Tuning the volume per atom of GeO2 (P3_221) by pressure

For GeO2 (P3_221), the pressure that gives a volume per atom of 12.7 Å³, within 0.1 Å³, is sought with PBEsol calculations in VASP. Only the settings 0, 1.5, 3 and 4.5 GPa are available for runs.

The search starts at 0 GPa and gets 13.6 Å³. The value so far is too high. Since pressure lowers the volume per atom, the next run uses 1.5 GPa, which gives 13.1 Å³. The last two runs, joined by a straight line, point to about 2.7 GPa. 3 GPa is the closest available and gives 12.7 Å³. The result lies within tolerance, and the search is complete after three runs.